Which of the 9 crystals that contain aluminium reaches an effective hole mass of 0.338 mₑ, within 0.040 mₑ? We answer this by calculating candidates one at a time with PBE in CP2K 2026.2.

Previous calculations supply the band gap of each candidate. They are summarised in the following table.

```
candidate	structure	band gap (eV)
Al4GaAs5	R3m	1.1
Al2In3N5	R3m	0.4
Sc2AlN3	Immm	0.5
LuScAl2O6	P-3m1	3.8
ScAlInAs3	Imm2	0.8
Al4AsP3	I2_12_12_1	1.6
TaAl2PO8	P2	3.4
AlIn2N3	I-4m2	0.4
Al5In3As2P6	C2	1.6
```

For crystals that contain aluminium, previous results suggest that the band gap and the effective hole mass tend to rise together: a larger band gap mostly means a larger effective hole mass. The search makes use of this.

A first run for Al4GaAs5 yields 0.183 mₑ.

The result is below the target, which points to a crystal with a larger band gap. Next is Al4AsP3 (1.6 eV), giving 0.318 mₑ.

This crystal is the one we were looking for, so the search stops here.